# Finding the biaxial strain in the (010) plane that gives VS (Pnma) its target mean nearest-neighbour distance

The question for VS (Pnma) is at which biaxial strain in the (010) plane its mean nearest-neighbour distance reaches 2.304 Å, within 0.002 Å. We answer it with r2SCAN calculations in VASP 6.6.1. For this study, runs are limited to -2.4, -1.6, -0.8 and 0 %, with nothing in between.

Our first run is at 0 %. It comes out at 2.323 Å.

So far the result is too high. We know that stretching a crystal usually moves its atoms apart, so that points to -1.6 % as the next setting. It gives 2.307 Å.

That moved toward the target but fell short, so we push on to -2.4 % and get 2.299 Å.

Between -2.4 % and -1.6 % the result crosses 2.304 Å, but there is no setting in between, and neither end is close enough. We report -1.6 %, which gives 2.307 Å. A linear estimate places the target near -1.90 %.